Using MACE-MPA-0 in MACE, I calculate the surface energy of 11 films that contain titanium one at a time until one gives 1.01 J/m² within 0.05 J/m². For each candidate, the mean nearest-neighbour distance is available from earlier calculations:

<table>
<tr><th>candidate</th><th>crystal structure</th><th>film</th><th>mean nearest-neighbour distance (Å)</th></tr>
<tr><td>Ti3Al2Ga(001)</td><td>P2/m</td><td>13.9 Å</td><td>2.762</td></tr>
<tr><td>LaTiTaO6(11-20)</td><td>P312</td><td>10.5 Å</td><td>1.970</td></tr>
<tr><td>ZrTiSi2(010)</td><td>Pmn2_1</td><td>13.4 Å</td><td>2.510</td></tr>
<tr><td>HfTiSiGe(010)</td><td>Pm</td><td>9.2 Å</td><td>2.547</td></tr>
<tr><td>TiSiO4(010)</td><td>Cmmm</td><td>12.5 Å</td><td>1.813</td></tr>
<tr><td>TiAl(110)</td><td>P4/mmm</td><td>9.9 Å</td><td>2.775</td></tr>
<tr><td>TiAl2(010)</td><td>Cmmm</td><td>12.1 Å</td><td>2.735</td></tr>
<tr><td>HfTiO4(001)</td><td>P2_1/c</td><td>10.4 Å</td><td>1.911</td></tr>
<tr><td>ScTiN2(010)</td><td>Pmmn</td><td>6.6 Å</td><td>2.116</td></tr>
<tr><td>TiWO4(001)</td><td>P2/c</td><td>7.3 Å</td><td>1.910</td></tr>
<tr><td>TiC(001)</td><td>rock salt</td><td>8.7 Å</td><td>2.102</td></tr>
</table>

For films that contain titanium, a larger mean nearest-neighbour distance has mostly gone with a higher surface energy in earlier results, and this guided my choice.

Starting with TiSiO4(010), I obtain a surface energy of 0.68 J/m². Since the value is below the target, I choose TiC(001), whose mean nearest-neighbour distance is larger at 2.102 Å. Its result is 2.17 J/m². From a straight line through the last two points, the target should lie at a mean nearest-neighbour distance of about 1.877 Å. Among the remaining crystals, TiWO4(001) at 1.910 Å is closest. It gives 0.98 J/m². With this result, the search is complete. This is the crystal I was after.